The task is to find the pressure at which Cu3SbSe4 (R3m) has a density of 5.907 g/cm³, within 0.020 g/cm³. Calculations with PBE in VASP provide the answer. For this task, you pick your runs from 0, 1.5, 3 and 4.5 GPa and from nothing else.

The first run, at 0 GPa, gives 5.558 g/cm³. The current value is too low. From physics we know that pressure raises the density, so 1.5 GPa is the sensible next choice. It yields 5.700 g/cm³. A linear estimate from the last two runs points to about 3.7 GPa. You take the closest setting, 3 GPa, and get 5.829 g/cm³. Drawing a straight line through the last two results puts the target near 3.9 GPa. The run at 4.5 GPa, the nearest setting, gives 5.949 g/cm³. No setting reaches the target of 5.907 g/cm³. The neighbouring settings 3 GPa and 4.5 GPa give results on either side of it, but neither lies within the tolerance. The closer one is 4.5 GPa, with 5.949 g/cm³. A straight line between the two results crosses the target at about 4.0 GPa.